**Finding the strain along [010] under uniaxial stress that gives W4Te3Se5 (Cm) a chosen minimum direct gap**

The question is which strain along [010] under uniaxial stress brings the minimum direct gap of W4Te3Se5 (Cm) to 1.062 eV within 0.004 eV. It is answered by runs with LDA in SIESTA 5.4.2. The structures were relaxed with r2SCAN+D3(BJ) before these calculations. Runs are possible only at 0, +1.2, +2.4 and +3.6 %.

The search starts at +2.4 %. The result is 1.005 eV. The result lies below the target. The direction is not yet known from a single run. A second run at +1.2 % gives 1.063 eV. This is within the tolerance of the target. The search ends with two runs in total.